### Search over strain along [100] under uniaxial stress for a target band gap in B2SbAs (Cm)

The target is a band gap of 0.80 eV for B2SbAs (Cm), within 0.01 eV. To find the strain along [100] under uniaxial stress that gives it, runs with GLLB-SC in GPAW 26.7.0 were made. Geometries come from an earlier relaxation with HSE06. Runs are restricted to 0, +1, +2 and +3 %, and no intermediate settings can be computed.

The first run, at 0 %, gives 0.92 eV. A value that is too high, from a first run at an extreme setting, leaves settings on one side only. Next in line was +2 %, which gave 0.80 eV. Since the result falls within the tolerance of the target, the search ends.